**Strain along [110] under uniaxial stress as a means of setting the volume per atom of ScAlInN3 (I4mm)**

The aim here is to find the strain along [110] under uniaxial stress for which ScAlInN3 (I4mm) has a volume per atom of 10.94 Å³, within 0.01 Å³, using PBEsol calculations in VASP. Runs are limited to -1, 0, +1 and +2 %, and no intermediate settings are available.

Starting at 0 %, we obtain 10.88 Å³. Physically, stretching a crystal usually gives it more volume. As the value so far is too low, the next run was made with +2 %, which yields 10.98 Å³. A linear estimate from the last two results places the target near +1.2 %. We therefore run at +1 %, the closest available setting, and obtain 10.93 Å³. This agrees with the target of 10.94 Å³ within the tolerance, and the search ends after three runs.